### Search among crystals of space group C2/m for a target band gap

The aim was to find which of 10 crystals of space group C2/m had a band gap of 3.442 eV, within 0.080 eV. The band gap was calculated for one candidate at a time with LDA in GPAW. The crystal structures had been relaxed with r2SCAN before these calculations. The mean atomic mass of every candidate was already known and is listed below.

| candidate | mean atomic mass (u) |
|---|---|
| Hf2NbWC4 | 85 |
| C | 12 |
| Hf3Ti2MoN6 | 68 |
| Hf2TaWC4 | 96 |
| Hf2VWC4 | 80 |
| HfSi3S8 | 43 |
| ZnCd2C3N6 | 34 |
| GaInS3 | 56 |
| Y2ScAl2InN6 | 40 |
| TiSn3Te2Se2S4 | 79 |

For crystals of space group C2/m, earlier results indicated that the band gap is mostly smaller where the mean atomic mass is higher. This was used to pick candidates. First, Hf3Ti2MoN6 was calculated, giving 0.000 eV. Being too low, this pointed to a crystal with a lower mean atomic mass. The choice was C, with 12 u, and it gave 3.475 eV. This crystal met the target of 3.442 eV and was therefore the one sought.